We look for the pressure at which the mean nearest-neighbour distance of Mo2TeSe2S (P3m1) reaches 2.4906 Å, within 0.0010 Å, and answer this with PET-OMAD-S+D3(BJ) calculations in UPET 0.3.1. We restrict the search to 0, 2, 4, 6 and 8 GPa, since the setup allows runs at these settings only.

At 4 GPa, the first calculation yields 2.4831 Å.

The last run leaves the value too low. It is known that pressure usually brings the atoms closer together. Accordingly, the next run takes 2 GPa, giving 2.4903 Å.

This lies within the tolerance, and the search closes after two runs.